**A crystal with a given band gap among crystals that contain tellurium**

Goal: a band gap of 1.82 eV, within 0.07 eV, among 11 crystals that contain tellurium. Candidates are calculated singly with HSE06@PBE in GPAW 26.7.0. The geometries are those obtained by relaxing each crystal with r2SCAN.

For all candidates, the mean atomic mass is known in advance:

| candidate | mean atomic mass (u) |
|---|---|
| Mg2TeS (P3m1) | 52.07 |
| Ge8Te3Se2S3 (C2/m) | 76.12 |
| Ge2Sb2Te4Se (Cm) | 108.68 |
| CdTe (wurtzite) | 120.00 |
| Zn6Te5Se (C2) | 92.44 |
| Ba4Ge2Te3Se4S (Pm) | 101.81 |
| GaInHgTe4 (I-4) | 127.93 |
| In2CdTe4 (I-42m) | 121.78 |
| Zn3TeSeS (Imm2) | 72.46 |
| CsPt2Te3 (R-3m) | 150.98 |
| Ba4Ge2TeSe4S3 (Pm) | 88.16 |

Guide for the search: in earlier results for crystals that contain tellurium, a higher mean atomic mass mostly came with a smaller band gap.

For the first candidate, In2CdTe4, the result is 1.22 eV. The result is too low. With a lower mean atomic mass of 92.44 u, Zn6Te5Se is next and gives 2.01 eV. From a straight line through the two latest results, the target lies at a mean atomic mass of roughly 99.50 u. We take Ba4Ge2Te3Se4S, with 101.81 u, and obtain 1.81 eV. The search ends with Ba4Ge2Te3Se4S, whose value of 1.81 eV meets the target of 1.82 eV.